The band gap of CaMgC2O6 (R-3) is to be brought to 5.740 eV, within 0.006 eV, by a suitable choice of biaxial strain in the (0001) plane. The calculations use r2SCAN+rVV10 in VASP. Only the settings -3.6, -2.4, -1.2 and 0 % are available for runs.

The first run, at -3.6 %, gives 5.687 eV. The search began at the edge of the available settings, where the result came out too low. This leaves one direction open, and the run with -2.4 % gives 5.728 eV. That step was in the right direction but too small, and the next run is at 0 %. It yields 5.773 eV. The last two results, joined by a straight line, reach the target at about -1.8 %. A run at -1.2 %, the nearest setting, gives 5.756 eV. The target of 5.740 eV falls between the results for -2.4 % and -1.2 %, which are adjacent settings, and neither result is close enough. Of the two, -2.4 % comes nearest with 5.728 eV. Interpolating linearly, the target would be met at roughly -1.9 %.